## A worked example: biaxial strain in the (0001) plane and the volume per atom of WSeS (P-3m1)

For WSeS (P-3m1), we look for the biaxial strain in the (0001) plane that gives a volume per atom of 17.553 Å³ (within 0.070 Å³). Calculations with GFN1-xTB in tblite will tell us. We can only run the calculation at a fixed set of settings. These are -2.4, -1.2, 0, +1.2 and +2.4 %.

First try: +2.4 %. This gives 18.668 Å³. Physics tells us that stretching a crystal usually gives it more volume. The value is too high, so we step to +1.2 %. The result is 18.310 Å³. A linear estimate from the last two runs puts the target near -1.3 %. We take the closest setting we have, -1.2 %. The result is 17.581 Å³. This is within the tolerance, and the search ends. In total we made three runs.